Using VASP with r2SCAN, runs at several settings were made to find the biaxial strain in the (100) plane at which the mean nearest-neighbour distance of CoNiSi4 (Pmmn) is 2.3026 Å, within 0.0040 Å. Only the settings -3, -1.5, 0, +1.5 and +3 % were available for the runs.

I started with a run at 0 %, which gives 2.2903 Å.

Physics gives a clear hint here: stretching a crystal usually moves its atoms apart. With the value too low, the next setting to try was +1.5 %, and it produced 2.3042 Å.

This meets the target of 2.3026 Å within the tolerance, which brought the search to an end.